For Te6H2C7 (P-1), the biaxial strain in the (100) plane is to be found at which the minimum direct gap equals 0.604 eV to within 0.005 eV. The question is answered by calculations with PBEsol+D3(BJ), using GPAW. Relaxation of the crystal structures had been carried out with HSE06+D3 in advance. No settings other than -1, -0.5, 0, +0.5 and +1 % were considered in the calculations.

The search is started at 0 %, where 0.579 eV is obtained.
As the value is too low and a single run gives no direction, a further run at -0.5 % is required. It gives 0.550 eV.
A linear estimate through the last two results gives about +0.43 %. The closest available setting, +0.5 %, is used next and yields 0.607 eV.
The deviation from the target is within the tolerance. The search was therefore closed.

The following table lists every run described above, in the order of execution.

```
strain (%),minimum direct gap (eV)
0,0.579
-0.5,0.550
0.5,0.607
```